This part searches for a value of the biaxial strain in the (10-10) plane that brings the electronic permittivity of KNbO3 (R3m) to 5.410. Results within 0.020 count as a match. The method is LDA, and the program is Quantum ESPRESSO. The atomic positions and cells were relaxed with PBEsol beforehand. The calculations can only be done at -2, -1, 0, +1 and +2 %.

At 0 %, the first run gives 5.536.

This is too high. One result is not enough to tell which way to change the setting. I therefore tried -2 %, which gives 5.635.

I drew a straight line through the last two results. It meets the target at about +2.5 %. The nearest setting is +2 %, which gives 5.244.

The target is bracketed by the runs at 0 % and +2 %. A run in between, at +1 %, gives 5.423.

The result matches 5.410 within the tolerance. So the search stops after four runs.